The biaxial strain in the (0001) plane at which AlIn2Sb2As (P3m1) reaches a target mean nearest-neighbour distance

The aim of this experiment is to find the biaxial strain in the (0001) plane at which AlIn2Sb2As (P3m1) has a mean nearest-neighbour distance of 2.6819 Å, with a tolerance of 0.0010 Å. The runs use r2SCAN+rVV10 in VASP 6.6.1. The possible settings for a run are limited to 0, +1, +2 and +3 %, so the answer has to be found among these values.

At 0 %, the starting point, the calculation gives 2.6587 Å. So far the result is too low. It is known that stretching a crystal usually moves its atoms apart. The search therefore continues with +1 %, and the calculation returns 2.6664 Å.

Assuming a straight-line dependence through the last two runs, the target would be met at about +3.0 %. At +3 %, the nearest available setting, the result is 2.6820 Å. That is within the tolerance, and no further run is needed.